**Screening films that contain arsenic for a chosen ionisation energy**

Our task is to find, among 12 films that contain arsenic, a crystal with an ionisation energy of 5.112 eV, within 0.030 eV. Each candidate is calculated in turn with PBE+D3(BJ), using CP2K 2026.2. The crystal structures used here had been relaxed beforehand with PBEsol. From earlier calculations we already know the band gap of each candidate, as listed in the following table.

| candidate | crystal structure | film | band gap (eV) |
|---|---|---|---|
| Al4SbAsP2(11-20) | R3m | 10.0 Å | 0.4 |
| Al3AsP2(100) | Imm2 | 3.9 Å | 2.2 |
| In2AsN(11-20) | P3m1 | 7.7 Å | 0.4 |
| In2SbAs(11-20) | R3m | 4.5 Å | 1.3 |
| CuAsS(010) | Pnma | 5.6 Å | 0.9 |
| In5As2P3(100) | I-4m2 | 6.3 Å | 0.5 |
| GaIn2As3(100) | I-4m2 | 4.2 Å | 1.1 |
| In5Sb2As3(11-20) | R3m | 6.6 Å | 0.3 |
| Cd2AsCl(11-20) | R3m | 8.8 Å | 0.9 |
| Al2In3Sb4As(11-20) | R3m | 6.7 Å | 0.2 |
| BAs(110) | zinc blende | 21.9 Å | 0.3 |
| AlGa4AsP4(100) | Imm2 | 3.9 Å | 1.8 |

Within films that contain arsenic, earlier results show that a higher ionisation energy is mostly found together with a larger band gap, and we let this guide the choice.

The first candidate is BAs(110), and the calculation gives an ionisation energy of 4.993 eV. To raise the result, a candidate with a larger band gap is selected: In5As2P3(100) (0.5 eV), giving 5.097 eV. Since this is within the tolerance of the target, this crystal is the one we were looking for.